The task is to find, among 9 crystals that contain mercury, one whose maximum zone-centre phonon frequency without LO shift is 331.4 cm⁻¹ to within 4.0 cm⁻¹. Each candidate is calculated in turn with PBEsol+D3 in SIESTA. Before starting, it helps to look at what is already known. The mean nearest-neighbour distance of each candidate has been calculated before and is given below.

```
candidate      structure  mean nearest-neighbour distance (Å)
Hg5TeSe4           I-4m2                                 2.67
Hg2SeS              P3m1                                 2.58
Hg4TeSe3           P-43m                                 2.66
Hg4Te3S             Pmm2                                 2.66
Cd2HgTe2Se         I-4m2                                 2.72
LiHgAs      half-Heusler                                 2.70
CdHgSeS             P3m1                                 2.53
In2HgS4              I-4                                 2.49
Zn2HgTe2Se         I-4m2                                 2.59
```

We can use what is known about crystals that contain mercury. In earlier results, those with a larger mean nearest-neighbour distance mostly had a lower maximum zone-centre phonon frequency without LO shift, and we choose the next candidate accordingly.

Our first calculation is for CdHgSeS, with a result of 283.4 cm⁻¹.

Since we are below the target, we move to a smaller mean nearest-neighbour distance. The candidate is In2HgS4 (2.49 Å), and it gives 332.3 cm⁻¹.

That is within the tolerance, so this crystal is the one we wanted.